## Finding the biaxial strain in the (001) plane at which CoNi3 (Cmmm) attains a chosen strain normal to the plane

I sought the biaxial strain in the (001) plane at which the strain normal to the plane of CoNi3 (Cmmm) reaches -0.873 % within 0.100 %, using PBEsol calculations in VASP. Calculations can be carried out only at the following settings: -2, -1, +1 and +2 %.

My first run used +1 % and gave a value of -0.599 %. Given that a crystal that is stretched in a plane usually gets thinner across it, and that the value so far was too high, the appropriate next setting was +2 %. At this setting I found -1.133 %. Neither +1 % nor +2 % brought the result within the tolerance, although these adjacent settings bracket the target of -0.873 %. The best of the two is +2 %, at -1.133 %. By linear interpolation, the target would be met at approximately +1.5 %.